The question is what pressure brings the volume per atom of KTaS3 (R3m) to 22.3 Å³, give or take 0.1 Å³. It is settled by r2SCAN calculations in VASP. Calculations are limited to 0, 2, 4, 6 and 8 GPa.

The first run, at 0 GPa, gives 23.4 Å³. The value so far is too high. Since pressure lowers the volume per atom, the next setting is 4 GPa, on the side this points to. It gives 22.1 Å³. The results at 0 GPa and 4 GPa bracket the target. At 2 GPa, between them, the value is 22.7 Å³. No setting meets the tolerance. The target of 22.3 Å³ lies between the results for 2 GPa and 4 GPa, which are neighbouring settings, but neither is close enough. The nearer is 4 GPa, at 22.1 Å³. A straight line between the two results reaches 22.3 Å³ at about 3.3 GPa.